Adjusting biaxial strain in the (0001) plane to set the mean nearest-neighbour distance of Si3Sn (R3m)

For Si3Sn (R3m), the biaxial strain in the (0001) plane giving a mean nearest-neighbour distance of 2.4293 Å, within 0.0010 Å, was sought. The runs used PBEsol in the unnamed plane-wave code. Runs were available for -1.5, -0.75, 0, +0.75 and +1.5 %, and only for these.

At 0 %, the starting point, the result was 2.4261 Å. The value so far was too low. Because stretching a crystal usually moves its atoms apart, the next run used +0.75 %, which gave 2.4317 Å. The search ended without a setting within the tolerance. Settings 0 % and +0.75 %, which were neighbours, gave results on either side of 2.4293 Å. +0.75 % came closest with 2.4317 Å. Linear interpolation between them placed the target at about +0.43 %.